# What biaxial strain in the (001) plane gives Hf4Al6AgAu (C2/m) the mean nearest-neighbour distance we want?

The aim is to find the biaxial strain in the (001) plane that gives Hf4Al6AgAu (C2/m) a mean nearest-neighbour distance of 2.747 Å, within 0.004 Å. This is worked out with a series of calculations using MACE-MPA-0 in MACE 0.3.16. Only -2, -1, 0, +1 and +2 % are available as settings for the runs.

We start at 0 % and get 2.781 Å. Physics gives a clear hint here, since stretching a crystal usually moves its atoms apart. As the value so far is too high, the next step is -1 %, which yields 2.760 Å. A straight line through the last two runs reaches the target at about -1.6 %. The nearest available setting is -2 %, which gives 2.739 Å. No setting hits the target. The target of 2.747 Å lies between the results for -2 % and -1 %, two neighbouring settings, yet neither comes within the tolerance. The closest is -2 %, at 2.739 Å. A straight line between the two results would reach the target at about -1.6 %.